**The maximum zone-centre vibration frequency of Bi (R-3m) as a function of share of Bi replaced by Sb**

Target: a maximum zone-centre vibration frequency of 166 cm⁻¹ for Bi (R-3m), within 1 cm⁻¹. Setting: share of Bi replaced by Sb. Method: HSE06 in the unnamed plane-wave code. Calculations are available only at 0, 12.5, 50, 87.5 and 100 %.

Run one uses 0 % and gives 118 cm⁻¹. The search began at an end of the available settings. That result falls short of the target. The next candidate is 12.5 %, on the only side left. It yields 132 cm⁻¹. A straight line through the last two runs reaches the target at about 43 %. The nearest available setting is 50 %. It gives 142 cm⁻¹. The direction is right. The step was not large enough, so we continue to 87.5 %. It gives 165 cm⁻¹. The tolerance is met, and the search ends here.